Which of these 10 crystals of space group P4/nmm that contain nitrogen has a formation energy of -1.004 eV/atom, within 0.007 eV/atom? Each candidate is calculated in turn, with LDA in VASP. From earlier calculations, the volume per atom is known for every candidate. It is listed below.

```
candidate,volume per atom (Å³)
TiTa2N,13.549
LaNiBN,12.378
TiV2N,11.102
TiVN,10.534
TaNbN,12.747
TaAlN,12.748
TiTaN,12.038
TiMo2N,12.325
TaCrN,10.692
TaMoN,11.982
```

Earlier results for crystals of space group P4/nmm that contain nitrogen show a trend. Those with a larger volume per atom mostly have a higher formation energy. This guides the choice.

1. For TaNbN, the first candidate, the calculation gives -0.961 eV/atom.
2. The last result is too high. So a crystal with a smaller volume per atom is next: TiMo2N, with 12.325 Å³. It gives -1.002 eV/atom.

This is the crystal that was sought.